For Si3GeO8 (Immm) I look for the pressure at which the band gap comes to 3.926 eV, within 0.020 eV, using PBEsol+D3 calculations in GPAW 26.7.0. The geometries used here come from an earlier relaxation with PBEsol, which is a different method. Runs are possible at 0, 2, 4, 6 and 8 GPa, and at no other settings.

I begin at 0 GPa, which gives 3.622 eV. Since the first run sat at the edge of the range and fell short, I can only move in one direction. I take 2 GPa and obtain 3.712 eV. If the value changed linearly, the target would be reached at about 6.8 GPa. The closest available setting is 6 GPa. It gives 3.885 eV. I have not gone far enough yet, although the direction is right. At 8 GPa I get 3.969 eV. No available setting works here. The target of 3.926 eV falls between the results of the neighbours 6 GPa and 8 GPa, and neither is within the tolerance. The closest is 6 GPa at 3.885 eV. Interpolating linearly, I would expect the target at roughly 7.0 GPa.